Calculations with PET-MAD-S 1.6 in UPET were run on one candidate at a time to find which of 12 crystals of three elements had a Debye temperature of 217 K, within 20 K. The following values of volume per atom, one per candidate, came from earlier calculations.

```
candidate  structure  volume per atom (Å³)
Na3LuF6       P2_1/c                  13.5
InCuSe2         P3m1                  24.5
Hg3SeS2        I-4m2                  27.3
Si2GeC         P-4m2                  14.9
MgSnN2          P3m1                  14.1
In3B5As8          Pm                  19.7
AlW2Mo          Imm2                  15.6
In4AsN3        P-43m                  18.3
Al5PtW2       P4/mmm                  15.1
Sc5GaN6        P-6m2                  13.0
CuAuSn          R-3m                  19.1
GaIn3Sb4        Pmm2                  33.4
```

Candidates were picked using a trend seen in earlier results for crystals of three elements, where those with a larger volume per atom mostly showed a lower Debye temperature. The first calculation, for In4AsN3, gave 319 K. The result was above the target, so the next candidate had a larger volume per atom. This was InCuSe2 (24.5 Å³), which gave 207 K. This crystal was accepted as the one sought, which ended the search.